A target bulk modulus among crystals that contain oxygen

Among 11 crystals that contain oxygen, the aim is one with a bulk modulus of 69 GPa, give or take 3 GPa. The bulk modulus is calculated with WC in SIESTA for one candidate after another.

The table below lists the volume per atom of each candidate, taken from earlier calculations.

\begin{tabular}{lrr}
\hline
candidate & structure & volume per atom (Å³) \\
\hline
CaCuO2 & P4/mmm & 11.63 \\
Cu2O & Pn-3m & 12.68 \\
MgZnO2 & P3m1 & 11.93 \\
SnO & rock salt & 16.18 \\
Mg3Pb2As2O2 & I4/mmm & 18.64 \\
Sr2TiPbO6 & Fm-3m & 13.48 \\
K2TaBiO6 & Fm-3m & 13.81 \\
Y2AuO4 & I4/mmm & 13.41 \\
MgO & rock salt & 9.56 \\
BaTi2SnO6 & Amm2 & 12.84 \\
Ba2BiSbCl2O4 & Amm2 & 21.11 \\
\hline
\end{tabular}

Earlier results for crystals that contain oxygen show that those with a larger volume per atom mostly have a lower bulk modulus, which helps guide the choice.

First up is CaCuO2, with a result of 136 GPa.

Too high, then. Next is Mg3Pb2As2O2, whose volume per atom of 18.64 Å³ is larger, and it yields 67 GPa.

That matches the target of 69 GPa, so this crystal is the one sought.